Calculations with PBE in VASP are used to find the strain along [001] under uniaxial stress at which Si2GeO6 (C222) attains a transverse strain of 0.44 %, to within 0.09 %. Calculations are available only at the settings -2, -1, +1 and +2 %.

The first run, at +2 %, gives -0.85 %. The value obtained so far is too low. Since a crystal that is stretched in one direction usually shrinks across it, the next run uses +1 %, which gives -0.42 %. A straight line through the last two runs reaches the target at about -1.0 %. The nearest available setting is -1 %, which gives 0.43 %. The target of 0.44 % is thereby met within the tolerance, and the search ends after three runs.